The aim is to find the biaxial strain in its plane at which Sn3Se4S2 (single layer) has a mean nearest-neighbour distance of 2.643 Å, to within 0.001 Å. Calculations use PBEsol in GPAW 26.7.0. Only the settings -0.8, 0, +0.8 and +1.6 % can be computed, and the search is restricted to them.

The first run, at +1.6 %, gives 2.651 Å. Setting +0.8 % is tried next and gives 2.643 Å. The choice follows from the last result being too high, since stretching a crystal usually moves its atoms apart. The result is close enough to 2.643 Å, and no further runs are needed.